Setting the volume per atom of Al2Ga2As3P (Cm) by strain along [100] under uniaxial stress

I ran PBE+D4 in CP2K 2026.2 to find the strain along [100] under uniaxial stress at which Al2Ga2As3P (Cm) reaches a volume per atom of 22.37 Å³. The tolerance was 0.03 Å³. The runs are limited to -2, -1, 0, +1 and +2 %.

The first run, at -2 %, gives 21.93 Å³.

The current value is too low. The relevant fact here is that stretching a crystal usually gives it more volume. Following it, the next setting is -1 %. That run gives 22.06 Å³.

A straight line through the last two runs reaches the target at about +1.4 %. The nearest available setting is +1 %, which gives 22.32 Å³.

The last step helped, but not enough. +2 %, further along, gives 22.45 Å³.

Between the neighbouring settings +1 % and +2 %, the result passes through 22.37 Å³. Neither of them lands within the tolerance, though. +1 % comes closest, with 22.32 Å³. If the result changed linearly between them, the target would sit at roughly +1.4 %.